Selecting among crystals of space group I-4m2 by maximum zone-centre phonon frequency without LO shift

The question is which of 9 crystals of space group I-4m2 has a maximum zone-centre phonon frequency without LO shift of 270 cm⁻¹, within 20 cm⁻¹. The maximum zone-centre phonon frequency without LO shift is calculated with MACE-MPA-0 in MACE, for one candidate at a time.

Earlier calculations give the bulk modulus for every candidate. They are listed below.

```json
[
  {"candidate": "MgZn4O5", "bulk modulus (GPa)": 127},
  {"candidate": "LaFePtSi2", "bulk modulus (GPa)": 112},
  {"candidate": "MgGaCu2", "bulk modulus (GPa)": 83},
  {"candidate": "Zn3Se2S", "bulk modulus (GPa)": 61},
  {"candidate": "VMnN", "bulk modulus (GPa)": 92},
  {"candidate": "TaNbAl2O8", "bulk modulus (GPa)": 227},
  {"candidate": "ZrHfGe2O8", "bulk modulus (GPa)": 194},
  {"candidate": "TaAl2Co", "bulk modulus (GPa)": 166},
  {"candidate": "MgAl2Ga", "bulk modulus (GPa)": 58}
]
```

Earlier results for crystals of space group I-4m2 show that those with a higher bulk modulus mostly have a higher maximum zone-centre phonon frequency without LO shift. This guides the choice.

1. First, MgAl2Ga is calculated. The result is 238 cm⁻¹.
2. Since this is too low, Zn3Se2S is chosen next. Its bulk modulus, 61 GPa, is higher. It gives 276 cm⁻¹.

So this crystal meets the target of 270 cm⁻¹. The search stops.